Aim: find which of 11 crystals of space group Cm that contain carbon has a maximum zone-centre phonon frequency without LO shift of 706.14 cm⁻¹, within 6.00 cm⁻¹. The maximum zone-centre phonon frequency without LO shift is calculated with PET-OMAD-S in UPET, one candidate at a time. The mean nearest-neighbour distance of every candidate is known from earlier calculations:

```
candidate,mean nearest-neighbour distance (Å)
HfSi2Ge2C,2.096
TaW3CN3,1.981
VW3CN3,1.968
ZrSi2Ge2C,2.101
WSiC2,1.917
Si3Ge2PbC2,2.097
NbW3CN3,1.979
HfSi5Ge5C,2.242
Si8Ge3C,2.218
Ta2NbMoC4,2.182
Si7GeC6,1.836
```

Among crystals of space group Cm that contain carbon, a larger mean nearest-neighbour distance mostly goes with a lower maximum zone-centre phonon frequency without LO shift, according to earlier results. We use this to choose the next candidate. The search starts with TaW3CN3. Result: 741.13 cm⁻¹. The result is too high. Next is a crystal with a larger mean nearest-neighbour distance: HfSi2Ge2C, with 2.096 Å. It gives 804.84 cm⁻¹. The result for HfSi2Ge2C moved away from the target. This goes against the rule of thumb. So the mean nearest-neighbour distance is not all that counts. The search goes on. As the result exceeds the target, the next candidate should have a larger mean nearest-neighbour distance. HfSi5Ge5C, at 2.242 Å, is chosen and yields 703.65 cm⁻¹. It matches 706.14 cm⁻¹ within the tolerance. The search ends with this crystal.